The task is to find a crystal with a band gap of 3.382 eV, within 0.090 eV, among 9 crystals of space group P2/m. Calculations run one by one with HSE06 in VASP. Geometry relaxation was done separately, using PBEsol. Known mean atomic mass of each candidate:

```json
[
  {"candidate": "CaYScTe2Se2", "mean atomic mass (u)": 83.87},
  {"candidate": "Mg4ZrSnO8", "mean atomic mass (u)": 31.08},
  {"candidate": "Y2AlGaN4", "mean atomic mass (u)": 41.32},
  {"candidate": "YAl5N6", "mean atomic mass (u)": 25.65},
  {"candidate": "Cd2Sn4Se3S3", "mean atomic mass (u)": 86.06},
  {"candidate": "HfTi3O8", "mean atomic mass (u)": 37.51},
  {"candidate": "HfGe3O8", "mean atomic mass (u)": 43.70},
  {"candidate": "Hf2SiGeO8", "mean atomic mass (u)": 48.81},
  {"candidate": "ScInN2", "mean atomic mass (u)": 46.95}
]
```

Guide for this search: among crystals of space group P2/m, those with a higher mean atomic mass mostly have a smaller band gap. This comes from earlier results. Starting candidate: HfTi3O8, with 3.507 eV. Too high. So the next pick has a higher mean atomic mass. HfGe3O8, with 43.70 u, gives 3.402 eV. This is the crystal that was looked for. The search ends here.